### Search over share of Cl replaced by Br for a chosen mean nearest-neighbour distance of CrCl3 (single layer)

Target: a mean nearest-neighbour distance of 2.3857 Å for CrCl3 (single layer), within 0.0080 Å. Calculations with SevenNet-l3i5 in SevenNet 0.13.0 search over share of Cl replaced by Br. The search is limited to runs at 0, 16.7, 66.7, 83.3 and 100 %.

Starting at 0 % gives 2.3605 Å. The first run sat at the edge of the settings and fell short. Only one side is left to try. 66.7 % comes next and yields 2.4448 Å. On a straight line through the last two points, the target lies at about 20 %. A run at the nearest setting, 16.7 %, gives 2.3806 Å. This is within tolerance of the target, 2.3857 Å, and the search ends after three runs.